### Searching crystals that contain oxygen for a given band gap

The candidates are 15 crystals that contain oxygen. The goal is a band gap of 2.605 eV, within 0.200 eV. Each candidate is calculated separately with PBE in Quantum ESPRESSO.

Each candidate has a formation energy from earlier calculations. These values are collected in the following table.

| candidate | structure | formation energy (eV/atom) |
|---|---|---|
| NaGaO2 | P4/mmm | -1.313 |
| Si3SnO8 | Immm | -2.236 |
| Sc2CO | P-6m2 | -1.793 |
| CoCuSeO | R3m | -0.341 |
| SiO2 | P6_222 | -2.789 |
| SrFeCO2 | P4/mmm | -0.812 |
| TiSi3O8 | P-4 | -2.818 |
| Ba2ZrSnO6 | Fm-3m | -2.750 |
| Na2NbSbO6 | Fm-3m | -1.967 |
| YScAl2O6 | R32 | -3.202 |
| HfTiV2O8 | Cmm2 | -2.763 |
| BaPbSO6 | F-43m | -1.024 |
| Ca2Zn5O7 | R3m | -1.744 |
| Mg2SnO4 | Pbam | -2.214 |
| Sc3InO6 | R3 | -3.015 |

For crystals that contain oxygen, earlier results show a trend. Where the formation energy is higher, the band gap is mostly smaller. The choice of candidates follows this trend.

1. The first calculation is for Si3SnO8. The band gap is 3.075 eV.
2. This result is too high. The next candidate therefore has a higher formation energy. It is Na2NbSbO6, with a formation energy of -1.967 eV/atom. Its result is 2.523 eV.

The target of 2.605 eV is met by this crystal. The search stops after two runs.